At which biaxial strain in the (100) plane does Hg3Bi2S2Cl8 (C2/m) attain an effective electron mass of 1.656 mₑ within 0.010 mₑ? I address this question with rev-vdW-DF2 in VASP. Calculations were feasible at -0.8, 0, +0.8 and +1.6 % and at no other setting.

The initial run at 0 % gives a value of 1.533 mₑ.

The value lies below the target. With only one point I cannot tell the direction, so I try +0.8 % next and obtain 1.449 mₑ.

From a linear estimate based on the last two runs, I expect the target near −1.17 %. I run the closest available setting, −0.8 %, and obtain 1.649 mₑ.

This matches the target of 1.656 mₑ within the tolerance, so I stopped the search after three runs.